The aim of this search is to identify, among 10 crystals that contain lithium, one whose bulk modulus equals 31.8 GPa to within 2.0 GPa. Each candidate was calculated individually with VASP at the PBE level.

The volume per atom of each candidate, as known from earlier calculations, is listed in the table below.

| candidate | structure | volume per atom (Å³) |
|---|---|---|
| Li2S | antifluorite | 15.53 |
| LiScCoH5 | P4/nmm | 8.35 |
| Li2InPb | Heusler | 21.21 |
| Na2LiAlF6 | Fm-3m | 11.13 |
| LiAl3 | I4/mmm | 16.38 |
| CaLiInF6 | P-31c | 13.89 |
| CaLi2Si | P4/mmm | 20.87 |
| Li2TaPO6 | P4/m | 9.71 |
| LiBeAs | P4/nmm | 14.51 |
| Li8SiGeO8 | Amm2 | 9.54 |

For crystals that contain lithium, earlier calculations indicate that the bulk modulus is mostly lower where the volume per atom is larger. This relation informed the order in which candidates were examined.

We began with Li2TaPO6, obtaining a bulk modulus of 181.5 GPa.

This is too high, so a crystal with a larger volume per atom was chosen next: Li2InPb, with a volume per atom of 21.21 Å³. It gives 32.6 GPa.

Its value matches the target of 31.8 GPa within the tolerance, so this is the crystal being looked for.